Finding the biaxial strain in the (001) plane that gives MnFeNi2P2 (Pmn2_1) a chosen mean nearest-neighbour distance

We look for the biaxial strain in the (001) plane that brings the mean nearest-neighbour distance of MnFeNi2P2 (Pmn2_1) to 2.1766 Å, within 0.0010 Å, using PBEsol calculations in Quantum ESPRESSO. Only the settings -1, 0, +1 and +2 % are available for runs.

Starting at 0 %, the result is 2.1917 Å. Since the value is too high and the direction is not yet known, the next run is at +1 %. It gives 2.1834 Å. The last two runs give a linear estimate of about +1.8 %. At +2 %, the nearest available setting, the result is 2.1763 Å. That is within the tolerance. The search stops here, after three runs.